For SnS (rock salt), the pressure is sought at which the density equals 5.391 g/cm³ within 0.020 g/cm³. All runs use HSE06 in VASP. Calculations are available only at the following settings: 0, 1.5, 3 and 4.5 GPa.

At 0 GPa, the starting point, the result is 5.145 g/cm³. Given that pressure raises the density, and that the present result is too low, the search continues with 1.5 GPa. The value there is 5.272 g/cm³. A straight line through the last two runs reaches the target at about 2.9 GPa. The nearest available setting is 3 GPa, which gives 5.389 g/cm³. That result meets the target of 5.391 g/cm³ within the tolerance, so no further runs are needed.